At which biaxial strain in the (001) plane does Li2Ag3 (I4/mmm) reach a volume per atom of 15.62 Å³, within 0.02 Å³? We answer this with PBEsol calculations in VASP. Runs can only be done at 0, +0.8, +1.6 and +2.4 %.

Starting at 0 %, the calculation yields 15.39 Å³.
It is known that stretching a crystal usually gives it more volume. As the current value is too low, the search moves to +1.6 % and obtains 15.63 Å³.
This lies within the tolerance of the target, so the search ends after two runs.
For exactly 15.62 Å³, interpolation between runs suggests about +1.533 %.